Aim: among 12 crystals that contain carbon, find one with a density of 7.8 g/cm³, within 0.3 g/cm³. Candidates are calculated one by one with SevenNet-0 in SevenNet 0.13.0.

Each candidate's mean atomic mass is known beforehand and listed below.

```
candidate  structure  mean atomic mass (u)
GeC             P3m1                 42.32
ZrHf2CN2       P-3m1                 81.37
Zr2CN           R-3m                 52.12
Nb6CN2         P-31m                 66.38
Si7GeC8          R3m                 22.83
ZrTaAlC3        C2/m                 55.86
SnGeSiC           Cm                 57.86
ZrSiC2          P3m1                 35.83
HfAlC2          R-3m                 57.37
Ta4NbC5         R-3m                 87.68
ZrHf3C2N2     I4/mmm                 84.84
HfSi2C3         P3m1                 45.12
```

For crystals that contain carbon, earlier results suggest that the density is mostly higher where the mean atomic mass is higher, so the choice follows the mean atomic mass.

1. The search starts with HfSi2C3, which gives 6.2 g/cm³.
2. The result is too low. Next comes ZrTaAlC3, whose mean atomic mass is higher (55.86 u). It gives 8.0 g/cm³.

With this result the search has found its crystal, after two runs.